## Search over biaxial strain in the (0001) plane for a set in-plane stress of Zr3Si3N8 (P-6)

Search for the biaxial strain in the (0001) plane that brings the in-plane stress of Zr3Si3N8 (P-6) to 4.8 GPa, within 0.4 GPa, using PBE calculations in VASP 6.6.1. Calculations are limited to the settings -1.6, -0.8, +0.8 and +1.6 %.

Starting at -1.6 % gives -4.1 GPa. The result is too low, and more stretching needs more tensile stress. Moved to +0.8 % accordingly, which gives 2.3 GPa. From a linear estimate the target lies at about +1.74 %. The run at +1.6 %, as near as is available, gives 4.7 GPa. This is close enough to 4.8 GPa, so the search ends here, after three runs.

The runs, tabulated in the order they were performed:

| strain (%) | in-plane stress (GPa) |
|---|---|
| -1.6 | -4.1 |
| 0.8 | 2.3 |
| 1.6 | 4.7 |